Which of the crystals that contain gallium has the wanted minimum direct gap

The question is which of 13 crystals that contain gallium has a minimum direct gap of 5.53 eV, within 0.20 eV. The minimum direct gap is calculated with HSE06 in the unnamed code, one candidate at a time.

Below is the formation energy of each candidate, taken from earlier calculations.

| candidate | formation energy (eV/atom) |
|---|---|
| MgGaInSe4 (R3m) | -0.79 |
| Ba2Sc3GaO8 (P3) | -3.03 |
| RbGaSbH (P3m1) | -0.38 |
| LaGaO3 (R-3c) | -2.80 |
| ScGa2InS6 (Imm2) | -0.97 |
| Ba2Al3GaO8 (P3) | -2.95 |
| Ga3AuAs2Se2 (P-4m2) | -0.43 |
| Zn2GaNO2 (Cmc2_1) | -1.20 |
| Ga2In2AsP3 (Pmm2) | -0.39 |
| YGaCO (P6_3mc) | -1.45 |
| Ga3CuP2S2 (P-4m2) | -0.61 |
| AlGaAg2O4 (R-3m) | -1.65 |
| Ga4GeSb2Se (I-42m) | -0.28 |

In earlier results for crystals that contain gallium, the minimum direct gap was mostly smaller where the formation energy was higher. I took this as the guide for the search.

The first candidate is Zn2GaNO2, with a minimum direct gap of 2.60 eV. That is too low, so the next candidate has a lower formation energy: LaGaO3, at -2.80 eV/atom. It gives 5.63 eV. This is the crystal I was looking for, so the search ends here.